The goal: among 10 crystals that contain tin, find a formation energy of -3.25 eV/atom. Within 0.09 eV/atom is fine. The formation energy comes from PBE+U, run in VASP, candidate by candidate. First, the volume per atom of each candidate. These come from earlier calculations.

<table>
<tr><th>candidate</th><th>volume per atom (Å³)</th></tr>
<tr><td>CsCrSn3O8 (Cm)</td><td>14.1</td></tr>
<tr><td>Eu2SnO4 (P4_2/ncm)</td><td>15.4</td></tr>
<tr><td>MnTlSnF7 (Cmcm)</td><td>15.6</td></tr>
<tr><td>Gd2RuSn2 (C2/m)</td><td>25.2</td></tr>
<tr><td>Y4V3SnO14 (R-3m)</td><td>12.1</td></tr>
<tr><td>Gd3CuSnS7 (P6_3)</td><td>22.1</td></tr>
<tr><td>Li8Eu7Sn10 (Cmmm)</td><td>27.1</td></tr>
<tr><td>Sr2Eu2Pd7Sn9 (P-4m2)</td><td>24.4</td></tr>
<tr><td>BaMn3SnO9 (P-6c2)</td><td>16.4</td></tr>
<tr><td>Ba5NiSn3O12 (P31m)</td><td>16.9</td></tr>
</table>

Earlier results on crystals that contain tin tell us something. Volumes per atom and formation energies mostly rise together there. A larger volume per atom points to a higher formation energy. That guides the search. First candidate: Gd2RuSn2. Result: -0.56 eV/atom. That's above the target. We go for a smaller volume per atom: Y4V3SnO14, with 12.1 Å³. Result: -3.19 eV/atom. That is within the tolerance of the target. So we have found it, after two runs.